This section looks for the biaxial strain in the (001) plane at which ZrCo2Si2 (I4/mmm) has a density of states near the Fermi level of 0.540 states/eV per atom. A deviation of 0.009 states/eV per atom is allowed. The calculations use PBE in SIESTA. Results can be computed for -2, -1, 0, +1 and +2 %, but not for any other setting.

The first calculation is at -2 %. The result is 0.475 states/eV per atom. The first result, taken at the outermost setting, was under the target. The search can only move one way from there, so -1 % followed, giving 0.499 states/eV per atom. A straight line through the last two runs reaches the target at about +0.7 %. The nearest available setting is +1 %. It gives 0.597 states/eV per atom. A linear estimate from the last two runs puts the target near -0.2 %. The closest setting I can use is 0 %. The result there is 0.544 states/eV per atom. This is within the tolerance. The search is complete.